r2SCAN calculations in the unnamed plane-wave code are used to find, among 11 crystals that contain zinc, one with a lattice thermal conductivity at 300 K of 13 W/(m K). A result within 1 W/(m K) counts as a match. Candidates are calculated one by one.

Each candidate is listed below with its mean atomic mass, which is already known.

\begin{tabular}{lr}
\hline
candidate & mean atomic mass (u) \\
\hline
Zn5Cd2S7 (R3m) & 55.4 \\
Zn2Cd2Te3Se (P3m1) & 102.2 \\
Zn3CdO4 (Pmm2) & 46.6 \\
ZnCd2S3 (P3m1) & 64.4 \\
Zn2TeSe (I-42d) & 84.3 \\
Mg2Zn3SeS4 (I-4m2) & 45.2 \\
Zn5Te2Se2S (R3m) & 77.2 \\
ZnCdO2 (P-4m2) & 52.4 \\
Cu2ZnSnSe4 (I-4) & 78.4 \\
Zn3CdS4 (Pmm2) & 54.6 \\
Cu2ZnSnS4 (P-42c) & 54.9 \\
\hline
\end{tabular}

For crystals that contain zinc, the lattice thermal conductivity at 300 K mostly falls as the mean atomic mass rises. Earlier results show this. The choice of the next candidate follows it. The first candidate is Cu2ZnSnS4. Its lattice thermal conductivity at 300 K comes out at 9 W/(m K). Too low. Mg2Zn3SeS4 is chosen next for its lower mean atomic mass of 45.2 u. The result is 14 W/(m K). That is close enough to 13 W/(m K). This crystal is the one looked for.